Target: an electronic permittivity of 2.7 within 0.2, among 9 crystals that contain sodium. Each candidate is calculated in turn with PBEsol in VASP. Earlier calculations give the minimum direct gap of each candidate:

```
candidate	structure	minimum direct gap (eV)
NaScF4	R-3m	6.3
Na3CaLaSe4	P-43m	2.6
NaPN2	I-42d	4.8
KNa2LiO2	I4mm	1.9
NaAsSe2	R3m	1.2
NaH2N	Fddd	1.9
BaNa2MgP2O8	P-3m1	5.0
Na2TaNbO6	R-3	2.3
CsNaNb2O6	P4/mmm	1.5
```

Previous results for crystals that contain sodium mostly pair a larger minimum direct gap with a lower electronic permittivity, and candidates are chosen accordingly. For NaPN2, the first candidate, electronic permittivity is 4.1. Above the target, so a larger minimum direct gap is tried next. BaNa2MgP2O8, at 5.0 eV, gives 2.8. Match found after two runs: this crystal meets 2.7 within tolerance.